Finding the biaxial strain in the (001) plane for a set band gap in ZnTl2GeSe4 (I-42m)

Runs with HSE06@PBE in GPAW 26.7.0 determine the biaxial strain in the (001) plane at which ZnTl2GeSe4 (I-42m) has a band gap of 0.74 eV, within 0.01 eV. The crystal structures come from an earlier relaxation with a different method, PBEsol. Only the settings -2, -1, 0, +1 and +2 % are available for this search.

The initial setting is -1 %, and the result is 0.69 eV. That falls short of the target. To learn which way to go, a second run at 0 % follows and returns 0.75 eV. This lies within the tolerance, so the search stops here.